# A crystal with a chosen density among crystals of space group Amm2

Aim: find which of 12 crystals of space group Amm2 has a density of 9.705 g/cm³, within 0.300 g/cm³. The density is calculated with r2SCAN in VASP, one candidate at a time. For every candidate, the mean atomic mass is known in advance. It is listed below.

| candidate | mean atomic mass (u) |
|---|---|
| Sc2AlIn3N6 | 45.45 |
| KScTi2O6 | 27.58 |
| SnPbSb2Cl2O4 | 70.43 |
| Zr2TiMoSi8 | 45.91 |
| ZrHfTi6N8 | 41.81 |
| BaTiO3 | 46.64 |
| Co5RuW2 | 95.43 |
| Fe2NiCu4Pt | 77.46 |
| KLaZr2O6 | 45.64 |
| CsScHf2O6 | 63.08 |
| TiSi3C4 | 22.52 |
| FeCoNi6B4 | 42.51 |

Among crystals of space group Amm2, a higher mean atomic mass mostly goes with a higher density, according to earlier results. We use this to choose the next candidate.

1. Start with Zr2TiMoSi8. The run gives 4.954 g/cm³.
2. Below the target. Next candidate: Fe2NiCu4Pt, with a higher mean atomic mass of 77.46 u. Result: 10.532 g/cm³.
3. A straight line through the last two results puts the target at a mean atomic mass of about 72.78 u. Closest among those left is SnPbSb2Cl2O4 (70.43 u), which gives 6.263 g/cm³.

Search ended. Based on the results so far and the search rule, the wanted crystal should have a mean atomic mass between 70.43 u and 77.46 u. No untried candidate lies in this range. The closest result was that of Fe2NiCu4Pt, with 10.532 g/cm³.